Finding the biaxial strain in its plane that gives MoTe2 (single layer) the wanted film height

For MoTe2 (single layer), the film height is to be brought to 3.54 Å, within 0.01 Å, by varying the biaxial strain in its plane. Calculations with PW91 in GPAW 26.7.0 supply the values. Results can be obtained at 0, +1.5, +3 and +6 %, but not at intermediate settings.

At +6 %, the starting point, the result is 3.47 Å.

A value too low at the extreme setting leaves settings on one side only. Of these, +3 % comes next. Its result is 3.53 Å. The target was 3.54 Å. This result is within the tolerance, so no further run is needed.